Screening crystals of the CsCl type that contain cobalt for a target Sommerfeld coefficient

We search 9 crystals of the CsCl type that contain cobalt for a crystal whose Sommerfeld coefficient is 4.360 mJ/(K²·mol of atoms) to within 0.500 mJ/(K²·mol of atoms). Each candidate is calculated separately with PBEsol+DMFT, using w2dynamics. All calculations start from structures previously relaxed with r2SCAN. The calculations assume a paramagnet at 600 K.

The following table collects the maximum instantaneous d-shell moment of the candidates, as obtained in earlier calculations.

```
candidate  max. instantaneous moment of a d shell (μB)
CoMo                                              1.83
CoCu                                              1.70
VCo                                               1.99
ZrCo                                              1.52
HfCo                                              1.50
CoSi                                              1.32
GaCo                                              1.37
CoW                                               1.59
ScCo                                              1.40
```

The choice is guided by earlier results for crystals of the CsCl type that contain cobalt, in which a larger maximum instantaneous d-shell moment mostly goes with a larger Sommerfeld coefficient.

The search begins with CoSi, for which the Sommerfeld coefficient is 3.338 mJ/(K²·mol of atoms). The result lies below the target, so we pick GaCo, whose maximum instantaneous d-shell moment of 1.37 μB is larger. Its result is 1.869 mJ/(K²·mol of atoms). With GaCo, the result moved the wrong way. The rule of thumb is only a rough guide, and the maximum instantaneous d-shell moment is not all that matters. We carry on. Because the last result is too low, the next choice is ScCo, a crystal with a larger maximum instantaneous d-shell moment (1.40 μB). It gives 1.565 mJ/(K²·mol of atoms). Contrary to the rule of thumb, ScCo takes us away from the target. More than the maximum instantaneous d-shell moment is at play, so the search continues. Since the result is below the target, the next candidate should have a larger maximum instantaneous d-shell moment. We choose HfCo (1.50 μB), which gives 4.407 mJ/(K²·mol of atoms). That is within the tolerance, so the search ends with this crystal.